Using FLEUR with PBEsol, several runs were made to find the biaxial strain in the (001) plane at which Mn2Fe3 (Fmmm) has a net spin moment per atom of 1.473 μB, allowing a difference of 0.005 μB. No settings other than -3.6, -2.4, -1.2 and 0 % can be used in the calculations.

A first run is made at -1.2 %, and it gives 1.515 μB. This is too high, and one run alone does not show which way to go, so a second run is made at 0 %. It gives 1.546 μB. A straight line through the last two runs reaches the target at about -2.8 %. The nearest setting available is -2.4 %, which gives 1.490 μB. Drawing a straight line through the last two results puts the target at about -3.1 %. The closest available setting is -3.6 %, and there the value is 1.464 μB. Between -3.6 % and -2.4 % there are no further settings to try, and the target of 1.473 μB lies between their results without either being within the tolerance. The closest result is 1.464 μB, obtained with -3.6 %. A straight line between the two points crosses the target at about -3.2 %.